Biaxial strain in the (0001) plane at which Si2GeSn (P3m1) attains the wanted volume per atom

At which biaxial strain in the (0001) plane does the volume per atom of Si2GeSn (P3m1) come to 25.82 Å³, within 0.07 Å³? This is answered by GFN1-xTB calculations carried out in tblite. Results can be obtained at -2, -1, 0, +1 and +2 % and at no intermediate or additional settings.

Starting at −1 %, the result is 24.73 Å³. It is known that stretching a crystal usually gives it more volume. With the current value too low, 0 % was therefore chosen next, and 25.08 Å³ was obtained. Linear estimation from the last two runs gives about +2.1 %. The run is made at +2 %, the closest available, with the result 25.80 Å³. Since the target is reached within the tolerance, the search is complete.